We look for a crystal among 9 crystals of space group Fddd whose mean nearest-neighbour distance is 2.642 Å, to within 0.020 Å. Each candidate is calculated in turn, using PET-OMat-S in UPET.

Each candidate's mean atomic mass is already known. The table below shows these values.

```json
[
  {"candidate": "ZrSi2", "mean atomic mass (u)": 49},
  {"candidate": "Na2SeO4", "mean atomic mass (u)": 27},
  {"candidate": "K2TaAgS4", "mean atomic mass (u)": 62},
  {"candidate": "VPdPt", "mean atomic mass (u)": 117},
  {"candidate": "VSn2", "mean atomic mass (u)": 96},
  {"candidate": "K2LiVS4", "mean atomic mass (u)": 33},
  {"candidate": "TiSi2", "mean atomic mass (u)": 35},
  {"candidate": "Cs2LiVS4", "mean atomic mass (u)": 56},
  {"candidate": "InOF", "mean atomic mass (u)": 50}
]
```

The choice of candidates follows a trend seen in earlier results for crystals of space group Fddd. In these, a higher mean atomic mass usually comes with a larger mean nearest-neighbour distance.

First, InOF is calculated. The result is 2.172 Å. The value is below the target. The next candidate needs a higher mean atomic mass. VSn2 has 96 u and gives 2.797 Å. Too high, so we move to a lower mean atomic mass. The candidate is K2TaAgS4, at 62 u. The calculation yields 2.606 Å. After three runs, the screening stops without a suitable crystal. The wanted mean atomic mass should lie between 62 u and 96 u, given the results and the rule that guided the search. No candidate left to try falls inside this window. The nearest value came from K2TaAgS4, with 2.606 Å.